Using MACE 0.3.16 with MACE-MPA-0+D3(BJ), I went through 9 crystals that contain titanium one at a time to find one with a Young's modulus of 190 GPa, within 8 GPa.

The table lists the formation energy of each candidate, known from previous calculations.

\begin{tabular}{lrr}
\hline
candidate & structure & formation energy (eV/atom) \\
\hline
Mg4ZrTiO8 & C2/m & -3.106 \\
Sr2ZrTiO6 & P4/m & -3.407 \\
Ba2SrZrTi2O9 & P-3m1 & -3.374 \\
Mg4HfTiS8 & P222\_1 & -1.504 \\
HfTiPb2O6 & Fm-3m & -2.634 \\
KTiCuN2 & P-4m2 & -0.608 \\
Ba2SrTi3O9 & Cm & -3.339 \\
TiSnS4 & P3m1 & -0.934 \\
HfTiAs2Br2 & Pm & -0.896 \\
\hline
\end{tabular}

Among crystals that contain titanium, a higher formation energy has mostly gone with a lower Young's modulus in earlier results, so the search uses that as a guide. Starting with HfTiAs2Br2, the calculated Young's modulus is 46 GPa. Too low. Going to a lower formation energy, I picked Mg4ZrTiO8 (−3.106 eV/atom), which gives 188 GPa. That matches the target of 190 GPa, and the search is done after two runs.